Which of 10 crystals that contain indium has a maximum zone-centre phonon frequency without LO shift of 595.52 cm⁻¹, within 20.00 cm⁻¹? We calculate the maximum zone-centre phonon frequency without LO shift one candidate at a time with PET-OMAD-S in UPET.

Known values of the mean nearest-neighbour distance, from earlier calculations, are as follows:

```
candidate,mean nearest-neighbour distance (Å)
InCuSe2 (P3m1),2.4510
ScAl2InN4 (I-4),1.9587
AlIn3As4 (I-42m),2.5306
AlInBAs3 (Imm2),2.3357
Sc3InC (Pm-3m),2.4376
GaInS2 (Pmn2_1),2.4230
Ga3In3As2N4 (P3m1),2.1690
AlIn4BAs6 (C222),2.4078
In2Si2O7 (C2/m),1.7235
In3BiTe4Se2 (Imm2),2.9767
```

Candidates are chosen using a trend seen in earlier results for crystals that contain indium. Those with a larger mean nearest-neighbour distance mostly show a lower maximum zone-centre phonon frequency without LO shift. First, AlIn3As4: the result is 330.15 cm⁻¹. This is too low, so the next candidate has a smaller mean nearest-neighbour distance: Ga3In3As2N4, with 2.1690 Å. It gives 583.91 cm⁻¹. This crystal falls within the tolerance and is therefore the match. The search took two runs.